## Locating the pressure that yields a desired minimum direct gap for Y2GaInO6 (R3)

Using VASP 6.6.1 with r2SCAN, we search for the pressure that brings the minimum direct gap of Y2GaInO6 (R3) to 3.87 eV within 0.01 eV. No setting other than 0, 4, 8, 12 and 16 GPa can be sampled.

The first run, at 0 GPa, gives 3.63 eV. The first run used a setting at one end of the available range and gave a value below the target, so only settings on one side remain. The next run, at 4 GPa, gives 3.73 eV. From a straight line through the last two runs, the target lies near 9.6 GPa. Running at the nearest setting, 8 GPa, yields 3.81 eV. Drawing a straight line through the last two results points to about 11.0 GPa. The run at 12 GPa, closest to this, gives 3.87 eV. The search is complete after four runs, since this value matches the target within the tolerance.